Aim: the strain along [100] under uniaxial stress that brings the uniaxial stress of SiGe (Cm) to 2.0 GPa, within 0.4 GPa. Method: PBEsol in CP2K 2026.2. The protocol allows runs at -3, -1.5, +1.5 and +3 % and at no other settings.

Run 1 is at -3 %. It gives -4.1 GPa. The result so far is too low. Since more stretching needs more tensile stress, I move to -1.5 %, which gives -2.0 GPa. A straight line through the last two runs reaches the target at about +1.4 %. The nearest available setting is +1.5 %, which gives 2.0 GPa. This is close enough to 2.0 GPa, so no further run is needed.